Calculations with TASK in GPAW determine the effective hole mass of 11 crystals that contain germanium, one at a time, until one comes to 1.325 mₑ, within 0.070 mₑ. Structures used here come from an earlier relaxation with PBEsol.

The following values of band gap come from earlier calculations on the candidates.

```
candidate              band gap (eV)
BaGeO3 (Amm2)                    2.2
Si4GeSn (I-4m2)                  0.7
HfGe5N8 (I-4)                    2.5
TiPdGe (half-Heusler)            0.9
HfGeO4 (Cmmm)                    3.0
ZrHfSiGeO8 (Pm)                  3.8
ZrGeO4 (Cmmm)                    2.6
SiGe2SnO8 (Imm2)                 3.3
TiNiGe (half-Heusler)            0.9
BaAlGeH (P3m1)                   1.4
Si4GePb (Imm2)                   0.4
```

Among crystals that contain germanium, a larger band gap has mostly gone with a larger effective hole mass in earlier results. The search uses this to pick the next candidate. A first calculation for TiNiGe yields 0.731 mₑ. The result falls short of the target. BaGeO3, whose band gap is larger at 2.2 eV, follows and gives 1.408 mₑ. With the value too high, the next candidate is BaAlGeH, with a smaller band gap (1.4 eV). It yields 1.302 mₑ. This is the crystal sought. The search took three runs.